Using VASP 6.6.1 with r2SCAN, candidates from 11 crystals that contain indium are calculated one by one until the effective electron mass matches 0.264 mₑ within 0.020 mₑ. Known from earlier calculations, the band gap of each candidate is given in the following table.

```
candidate     structure  band gap (eV)
InCuO2             R-3m           0.67
AlGa3InSbAs4         Cm           0.55
YAl4InN6             Cm           2.82
Al2GaIn2Sb5          Cm           0.74
ScAlIn2N4          R-3m           2.19
AlGaIn2S6         P-6m2           0.76
Ga6In2SbAsP6         P1           1.04
In2S3              R-3c           1.01
In2CdSe3S            P1           1.55
AlInO3         P6_3/mmc           3.01
AlGa3InAs4P          Cm           1.00
```

The choice is guided by earlier results for crystals that contain indium, where a larger effective electron mass is mostly found together with a larger band gap.

We start with Ga6In2SbAsP6. Its effective electron mass comes out as 0.104 mₑ.

Since the result is too low, we pick a crystal with a larger band gap, namely ScAlIn2N4 (2.19 eV), and get 0.564 mₑ.

The last two results, joined by a straight line, point to a band gap of about 1.44 eV. Of those left, In2CdSe3S with 1.55 eV is nearest. It yields 0.164 mₑ.

After three runs, the search stops without a match. The results so far and the rule behind the search say that the wanted crystal should have a band gap between 1.55 eV and 2.19 eV. None of the untried candidates falls in that range. The closest result was that of In2CdSe3S, with 0.164 mₑ.